Which of 11 crystals that contain tin has a formation energy of -1.97 eV/atom, within 0.07 eV/atom? To find out, we calculate the formation energy with PBE in Quantum ESPRESSO 7.5 for one candidate after another.

The table below lists the mean nearest-neighbour distance of each candidate, taken from earlier calculations.

| candidate | mean nearest-neighbour distance (Å) |
|---|---|
| Sn4Se5S3 (Cm) | 2.6695 |
| Li5Sn2 (R-3m) | 2.7832 |
| SnSiO4 (Ima2) | 1.7314 |
| SiSn (NiAs type) | 2.8438 |
| WSn3O8 (Immm) | 2.0338 |
| LiTlSnAs2 (P-4m2) | 2.8035 |
| GeSnO4 (P2_1/c) | 1.9344 |
| SnSiO4 (I4_1/amd) | 1.7232 |
| SrSnO3 (Pnma) | 2.1784 |
| La2Sn (P6_3/mmc) | 3.3424 |
| PtSn (NiAs type) | 2.7690 |

For crystals that contain tin, earlier results suggest that a larger mean nearest-neighbour distance usually comes with a higher formation energy, and the search follows this.

The first candidate is LiTlSnAs2, whose formation energy comes out at -0.16 eV/atom. The result lies above the target, so the search moves to a smaller mean nearest-neighbour distance. SnSiO4 (I4_1/amd), at 1.7232 Å, gives -2.00 eV/atom. That matches the target of -1.97 eV/atom, so this crystal is the one sought.